The target is a density of 2.04 g/cm³ within 0.20 g/cm³. Candidates are 14 crystals that contain germanium, calculated successively with PBE in the unnamed plane-wave code. Each candidate's mean atomic mass is available beforehand:

<table>
<tr><th>candidate</th><th>structure</th><th>mean atomic mass (u)</th></tr>
<tr><td>Si3Ge</td><td>R3m</td><td>39.2</td></tr>
<tr><td>SiGe</td><td>C2</td><td>50.4</td></tr>
<tr><td>NiGe3</td><td>Cu3Au type</td><td>69.1</td></tr>
<tr><td>Pt3Ge5</td><td>Pm-3m</td><td>118.5</td></tr>
<tr><td>Ge2BiP3</td><td>P-3m1</td><td>74.5</td></tr>
<tr><td>Si3GeO8</td><td>P-4m2</td><td>23.7</td></tr>
<tr><td>Ge2F3</td><td>P6/mmm</td><td>40.5</td></tr>
<tr><td>GeP2S4</td><td>P4/mmm</td><td>37.5</td></tr>
<tr><td>Si7Ge</td><td>Cm</td><td>33.7</td></tr>
<tr><td>Ge5As</td><td>F-43m</td><td>73.0</td></tr>
<tr><td>Ge2TeO3</td><td>P6/mmm</td><td>53.5</td></tr>
<tr><td>Y2GeS4</td><td>C2/m</td><td>54.1</td></tr>
<tr><td>GeSe5</td><td>P-3m1</td><td>77.9</td></tr>
<tr><td>Zr2GeCl4</td><td>P6mm</td><td>56.7</td></tr>
</table>

Earlier results for crystals that contain germanium show that a higher mean atomic mass mostly goes with a higher density, which guides the choice. We start with Ge2BiP3, whose density comes out as 6.31 g/cm³. The result exceeds the target. Next is Si7Ge, with a lower mean atomic mass of 33.7 u, which yields 2.69 g/cm³. Linear estimation suggests a mean atomic mass of about 26.4 u. Among those left, Si3GeO8 (23.7 u) is closest, with a result of 2.16 g/cm³. The search stops here: this is the crystal sought.